## Searching crystals that contain tin for a target minimum direct gap

Which of 15 crystals that contain tin has a minimum direct gap of 2.7 eV, within 0.1 eV? The minimum direct gap is calculated for one candidate at a time, with rSCAN in VASP 6.6.1. Table of mean nearest-neighbour distances, one per candidate, from earlier calculations:

\begin{tabular}{lr}
\hline
candidate & mean nearest-neighbour distance (Å) \\
\hline
Nb2SnPb3O9 (Pm) & 2.049 \\
Hf2SnO6 (C2) & 1.931 \\
SnO2 (rutile) & 2.056 \\
Si2GeSnO8 (Immm) & 1.818 \\
GeSnO3 (cubic perovskite) & 2.171 \\
Sc2SnPbO6 (R-3) & 2.094 \\
Ba2TiSnO6 (Fm-3m) & 2.170 \\
Si3Sn (P3m1) & 2.422 \\
SnO2 (I4\_1/amd) & 2.051 \\
GeSn3O8 (P2) & 1.958 \\
Si2SnO6 (C222) & 1.643 \\
Ba2TiSnO6 (P4mm) & 2.139 \\
TiSnO4 (Pnc2) & 1.918 \\
SnS2 (Fd-3m) & 2.574 \\
ZrSnO4 (Pnc2) & 2.032 \\
\hline
\end{tabular}

Known trend for crystals that contain tin: as mean nearest-neighbour distance rises, minimum direct gap mostly falls. The choice of candidates follows this. Ba2TiSnO6 (P4mm) is calculated first. It gives 3.4 eV. The value is too high, so the search moves to a larger mean nearest-neighbour distance. Ba2TiSnO6 (Fm-3m) has 2.170 Å, and its result is 3.4 eV. Too high. So the next pick has a larger mean nearest-neighbour distance. GeSnO3, with 2.171 Å, gives 2.7 eV. This is the crystal that was looked for. The search ends here.